Among 12 crystals of space group I-4m2, one with a volume per atom of 17.30 Å³ within 0.70 Å³ is sought. The calculations use PET-MAD-S 1.6 in UPET, one candidate at a time. The mean atomic mass is already known for each candidate and is listed below.

| candidate | mean atomic mass (u) |
|---|---|
| Zn4HgS5 | 62 |
| AlGa4Sb5 | 91 |
| Al5In2As7 | 64 |
| In5SbP4 | 82 |
| TiSiO4 | 23 |
| TiSnO4 | 38 |
| TiGeO4 | 31 |
| GaPb | 138 |
| GaIn2AsP2 | 73 |
| ZnPb2Te3 | 144 |
| Ga3P2N | 48 |
| AlIn2As2P | 73 |

In earlier results for crystals of space group I-4m2, mean atomic mass and volume per atom mostly rise together: a higher mean atomic mass goes with a larger volume per atom. This guides the choice.

The search begins with GaIn2AsP2, which gives 24.63 Å³.

Too high. Next is TiSnO4, whose mean atomic mass of 38 u is lower, with a result of 12.62 Å³.

Joining the last two results by a straight line gives a mean atomic mass of about 52 u. Ga3P2N, with 48 u, is nearest among those left and yields 16.93 Å³.

With this result the crystal that was looked for has been found.